To find the thickness of a film with (001) faces for which the band gap of MgO (rock salt) equals 4.249 eV within 0.009 eV, we run a series of r2SCAN calculations in VASP 6.6.1. We can run calculations at 6.2, 8.3, 10.4 and 12.5 Å, and at no other settings.

Our first run is at 10.4 Å and gives 4.294 eV.

Since the result is too high and the direction is not yet known, a second run at 6.2 Å is needed. It yields 4.152 eV.

With the target bracketed by 6.2 Å and 10.4 Å, a run at 8.3 Å is the natural next step, and it gives 4.249 eV.

Since this lies within the tolerance, no further runs are needed.